We now ask which of 13 crystals that contain gallium has a mean nearest-neighbour distance of 2.351 Å, within 0.040 Å, calculating the mean nearest-neighbour distance for one candidate at a time with PBEsol in VASP. The mean atomic mass of each candidate is known beforehand and is listed below.

```
candidate    structure  mean atomic mass (u)
Sc2GaBN4            Pm                  28.3
Al2GaIn3Sb6         Cm                  99.9
Ga2AgAuS4       P222_1                  71.6
GaInO3             R-3                  46.5
AlGaIn4Sb6          Pm                 107.2
NbGa10Mo           R-3                  73.8
Ga2CuAuO4        P-6m2                  58.0
TaGa3           I4/mmm                  97.5
BaLi3GaTe4       P-43m                  82.0
Ga2PN             P3m1                  46.1
Zn3GaN           Pm-3m                  56.0
Al3GaIn4N8        P3m1                  45.1
Ga2B3AsN4         Imm2                  30.3
```

Earlier results for crystals that contain gallium show that those with a higher mean atomic mass mostly have a larger mean nearest-neighbour distance, and this guides our choice among the candidates.

Our first choice is NbGa10Mo, for which we obtain 2.679 Å. This is too high, so a crystal with a lower mean atomic mass is chosen next: Zn3GaN, with a mean atomic mass of 56.0 u. It gives 2.236 Å. A linear estimate from the last two results places the target near a mean atomic mass of 60.6 u. Among those left, Ga2CuAuO4 comes closest with 58.0 u, and the calculation gives 1.948 Å. The result for Ga2CuAuO4 moved away from the target, against the rule of thumb, so the mean atomic mass is evidently not all that counts. We nevertheless continue the search. Since the value is too low, the search turns to a higher mean atomic mass, choosing Ga2AgAuS4 (71.6 u). It gives 2.333 Å. Since this is within the tolerance of the target, this crystal is the one we were looking for.